Calculations with GFN1-xTB in tblite are used to find the biaxial strain in the (001) plane that gives Cu3AgBr4 (P-43m) a strain normal to the plane of −3.17 %, with a tolerance of 0.30 %. Runs are available at -2, -1, +1 and +2 % and at no intermediate or further settings.

Starting at −1 %, the calculated value is 1.57 %. The result so far is too high. Since a crystal that is stretched in a plane usually gets thinner across it, the next run used +1 %, which gave −1.57 %. Drawing a straight line through the last two points puts the target near +2.0 %. The run at +2 %, the nearest available setting, gives −3.15 %. This is sufficiently close to the target of −3.17 %, so the search ends after three runs.

All runs described above are summarised in the following table in chronological order.

\begin{tabular}{lr}
\hline
strain (\%) & normal strain (\%) \\
\hline
-1 & 1.57 \\
1 & -1.57 \\
2 & -3.15 \\
\hline
\end{tabular}